Exercise: which of 13 crystals of three elements has a Young's modulus of 105.23 GPa, within 3.00 GPa? The Young's modulus is calculated with PET-MAD-S 1.6 in UPET 0.3.1, one candidate at a time. Start from mean nearest-neighbour distance, known for each candidate from earlier calculations.

```
candidate,mean nearest-neighbour distance (Å)
ScInN2 (Pna2_1),2.1195
Ga4As3P (Pmm2),2.4124
Li2Al3Ag3 (Pmmn),2.7203
Be2PbP2 (P-3m1),2.3871
LaTiSi2 (Pmc2_1),2.6007
Mg2SeS (Cm),2.4836
NaMgBi (P4/nmm),3.0538
Ge2PbS3 (P-3m1),2.7744
Ca2NF (P-3m1),2.4385
BaLiBi (P-6m2),3.1353
Mo2Si3C5 (Imm2),1.9140
Al4CuW (Cmme),2.5710
Li3SI (R3),2.5156
```

Earlier results for crystals of three elements show that a larger mean nearest-neighbour distance mostly goes with a lower Young's modulus. This guides the choice.

Calculating Mg2SeS first yields a Young's modulus of 49.23 GPa. To bring the value up, we choose a smaller mean nearest-neighbour distance. ScInN2 has 2.1195 Å and gives 128.26 GPa. To bring the value down, we choose a larger mean nearest-neighbour distance. Ga4As3P has 2.4124 Å and gives 104.55 GPa. This is the one looked for. It agrees with 105.23 GPa within the tolerance.